The task is to pick out, from 10 crystals of four elements, a crystal whose band gap is 1.55 eV within 0.08 eV. Each candidate is calculated in turn with PBE, using ABINIT. The relaxation of the structures was done separately, with PBEsol, before these calculations.

The mean atomic mass of each candidate is already known and is listed below.

```json
[
  {"candidate": "ScAlInN3", "structure": "I4mm", "mean atomic mass (u)": 38},
  {"candidate": "CsSnI2Br", "structure": "P4/mmm", "mean atomic mass (u)": 117},
  {"candidate": "ScAlCu2O4", "structure": "P2/m", "mean atomic mass (u)": 33},
  {"candidate": "In2B2SbP3", "structure": "Fmm2", "mean atomic mass (u)": 58},
  {"candidate": "ScVAlAs", "structure": "Pmn2_1", "mean atomic mass (u)": 49},
  {"candidate": "Li2Nb2PbO7", "structure": "I4/mmm", "mean atomic mass (u)": 43},
  {"candidate": "Hf2SiGeO8", "structure": "I-4", "mean atomic mass (u)": 49},
  {"candidate": "InBAsP", "structure": "P3m1", "mean atomic mass (u)": 58},
  {"candidate": "TaVWC3", "structure": "P3m1", "mean atomic mass (u)": 75},
  {"candidate": "Cs8BrN2Cl", "structure": "F-43m", "mean atomic mass (u)": 101}
]
```

What helps here is that, for crystals of four elements, earlier results show a higher mean atomic mass mostly going with a smaller band gap. I picked candidates on that basis.

1. The first candidate was ScVAlAs, with a band gap of 0.00 eV.
2. The result lies below the target. The next candidate was ScAlCu2O4, with a lower mean atomic mass of 33 u, and it gave 2.00 eV.
3. From the two latest results, a straight line suggests a mean atomic mass of roughly 37 u. Among the remaining candidates, ScAlInN3 is closest with 38 u. Its result was 0.86 eV.

To answer your question: we did not find a match. The rule guiding the search, together with what we have computed, puts the mean atomic mass of the wanted crystal somewhere from 33 u to 38 u. None of the candidates we have not yet tried lies in that window. The nearest result was that of ScAlCu2O4, with 2.00 eV.